# Finding the biaxial strain in the (0001) plane that gives IrRu (WC type) a chosen volume per atom

Suppose we need the volume per atom of IrRu (WC type) to be 13.420 Å³, within 0.030 Å³. We find the biaxial strain in the (0001) plane that achieves this by calculating with r2SCAN+rVV10 in VASP 6.6.1 at one setting after another. Only a fixed set of settings is available for the runs, namely -3, -2, -1 and 0 %.

Our first calculation is at −3 %. The result is 13.233 Å³.

The result so far is too low. Since stretching a crystal usually gives it more volume, the next setting should lie on the side that corrects this, so we ran −1 %, which gave 13.627 Å³.

Drawing a straight line through the last two results, we expect the target near −2.1 %. We take the closest setting we can, −2 %, and get 13.428 Å³.

This result meets the target within the tolerance, so we stopped the search at this point.